Using share of S replaced by Te to adjust the density of GeSnS4 (I-4)

The goal is a density of 5.3 g/cm³ for GeSnS4 (I-4), with a tolerance of 0.1 g/cm³. We vary the share of S replaced by Te and calculate each case with PBEsol in GPAW. Runs can only be made at 0, 25, 50, 75 and 100 %.

Our first run is at 100 %. It yields 5.8 g/cm³. The first setting tried was the outermost one available. The value it produced was too high. Only one direction is left open. The next run uses 50 % and returns 4.6 g/cm³. From the last two points, a straight line predicts the target at roughly 79 %. At 75 %, the nearest available setting, we get 5.3 g/cm³. This meets the target of 5.3 g/cm³ within the tolerance. The search took three runs.

The following table sums up the runs. They are listed in the same order as they were performed.

| share replaced (%) | density (g/cm³) |
|---|---|
| 100 | 5.8 |
| 50 | 4.6 |
| 75 | 5.3 |